### PdTe (NiAs type): the strain along [0001] under uniaxial stress that gives a chosen mean nearest-neighbour distance

This section asks which strain along [0001] under uniaxial stress gives PdTe (NiAs type) a mean nearest-neighbour distance of 2.7430 Å, within 0.0020 Å, and answers it with PBEsol calculations in the unnamed plane-wave code. Calculations can be done at -3.6, -2.4, -1.2 and 0 % and at no other setting.

At 0 %, the first run gives 2.7813 Å. It is known that stretching a crystal usually moves its atoms apart. With the current value too high, the search continues at −1.2 %, which yields 2.7769 Å.

The last step went the right way but not far enough, so the next run is at −2.4 %, further on. It gives 2.7600 Å. A linear estimate from the last two runs puts the target at about −3.6 %. The nearest available setting, −3.6 %, gives 2.7433 Å. This is within the tolerance, and the search ends.

The following table gives each of these runs in order of execution.

```
strain (%)  mean nearest-neighbour distance (Å)
0                                        2.7813
−1.2                                     2.7769
−2.4                                     2.7600
−3.6                                     2.7433
```